**Which share of Ag replaced by In gives Ag (hcp) the wanted density**

The task for Ag (hcp) is to find the share of Ag replaced by In that brings its density to 9.26 g/cm³, within 0.20 g/cm³, using PBEsol calculations in VASP 6.6.1. Available settings for the runs: 0, 37.5, 50, 87.5 and 100 %, and no others.

The search starts at 87.5 %, which gives 7.76 g/cm³.

The value lies below the target. Since one run cannot tell which direction helps, a second is made at 37.5 %, with 9.86 g/cm³.

A straight line through the last two runs reaches the target near 52 %. The nearest available setting is 50 %, which gives 9.37 g/cm³.

Close enough to 9.26 g/cm³. Done after three runs.